Biaxial strain in the (100) plane required for a target density of Ba2ZrSnO6 (P4/mmm)

The biaxial strain in the (100) plane is sought at which Ba2ZrSnO6 (P4/mmm) has a density of 6.390 g/cm³ within 0.020 g/cm³. Each run is a WC calculation in SIESTA. The accessible settings are limited to -1.5, 0, +1.5 and +3 %.

First run: 0 %, with 6.671 g/cm³. With the value too high and given that stretching a crystal usually lowers its density, the next run uses +1.5 %. It gives 6.525 g/cm³. A straight line through the last two runs reaches the target at about +2.9 %. The nearest available setting, +3 %, gives 6.381 g/cm³. The target 6.390 g/cm³ is met within the tolerance, which ends the search after three runs.